## A target transverse speed of sound among crystals that contain indium

One of 11 crystals that contain indium is to be found whose transverse speed of sound is 3.235 km/s, to within 0.060 km/s. PBE+D4 calculations in CP2K 2026.2 treat one candidate at a time. Earlier calculations give the volume per atom of each candidate:

| candidate | structure | volume per atom (Å³) |
|---|---|---|
| BaInIO2 | Cmcm | 26.1 |
| GaInN2 | P3m1 | 13.7 |
| In3AsP2 | Imm2 | 26.7 |
| NaSrIn3P4 | P-43m | 27.7 |
| In3SbP2 | P3m1 | 28.8 |
| In3AsP2 | I-4m2 | 26.7 |
| InP | rock salt | 20.6 |
| In4SbAsP2 | P-4m2 | 28.8 |
| InN | rock salt | 12.9 |
| Al3InSb2As2 | Amm2 | 27.3 |
| InN | zinc blende | 15.9 |

Guide: among crystals that contain indium, earlier results link a larger volume per atom with a lower transverse speed of sound in most cases.

First candidate: In3SbP2, with 2.189 km/s. The result is below the target. A smaller volume per atom is needed, so InN (zinc blende) (15.9 Å³) comes next and gives 2.756 km/s. The value falls short of the target, so the choice moves to a smaller volume per atom. InN (rock salt) (12.9 Å³) gives 3.507 km/s. Linear estimate from the last two results: volume per atom about 14.0 Å³. The nearest remaining candidate, GaInN2 at 13.7 Å³, gives 3.274 km/s. The search is over: this is the crystal sought. Total: four runs.